For Mg2SiGeO6 (R3), we look for the biaxial strain in the (0001) plane at which the maximum zone-centre phonon frequency without LO shift equals 733 cm⁻¹ to within 1 cm⁻¹. Each run uses LDA in VASP. Only the settings 0, +0.5, +1 and +1.5 % can be computed, and the search is restricted to them.

The search begins at 0 %, which gives 748 cm⁻¹. Run one was made at the edge of the available settings. Its value was too high, which leaves settings on one side only. Setting +0.5 % comes next and gives 742 cm⁻¹. The change was in the right direction but too small. The next run, at +1 %, yields 735 cm⁻¹. The last step went the right way but not far enough, so we continue to +1.5 %. It gives 729 cm⁻¹. No setting meets the tolerance. The target of 733 cm⁻¹ lies between the results for +1 % and +1.5 %, which are neighbouring settings, but neither is close enough. The nearer one is +1 %, with 735 cm⁻¹. A straight line between the two results reaches the target at about +1.17 %.